## Search among crystals of space group Cm for a target density

Which of 16 crystals of space group Cm has a density of 4.90 g/cm³, within 0.10 g/cm³? The density is calculated with PET-OMat-S+D3(BJ) in UPET, one candidate at a time. Each candidate's mean atomic mass is known beforehand and given in the table.

| candidate | mean atomic mass (u) |
|---|---|
| Al3In3As2P4 | 58 |
| Lu2AlGaO6 | 54 |
| Bi2Sb2TeSe3S2 | 109 |
| Ga8TeSe6S | 74 |
| Rb2Au2I5Cl | 123 |
| As4P3I3 | 77 |
| MgHgBr2Cl2 | 76 |
| Al2AsP | 40 |
| Hf3SeS5 | 86 |
| Al2Ga5InAs8 | 70 |
| NaLiAlCoO4 | 22 |
| Al2TeSe | 65 |
| AlGaIn2N4 | 48 |
| ScAlInN3 | 38 |
| Ga3Se2S | 67 |
| Al2Ga5InSb8 | 93 |

Among crystals of space group Cm, a higher mean atomic mass has in earlier results mostly gone with a higher density. The search makes use of this.

The search begins with Al3In3As2P4. Its density is calculated as 4.10 g/cm³.

As the value is below the target, As4P3I3 is tried next, having a higher mean atomic mass (77 u). It yields 5.06 g/cm³.

From a straight line through the last two points, a mean atomic mass of about 74 u is expected to meet the target. Ga8TeSe6S comes closest at 74 u and gives 4.99 g/cm³.

With the target at 4.90 g/cm³, this result is close enough, and the search concludes with this crystal.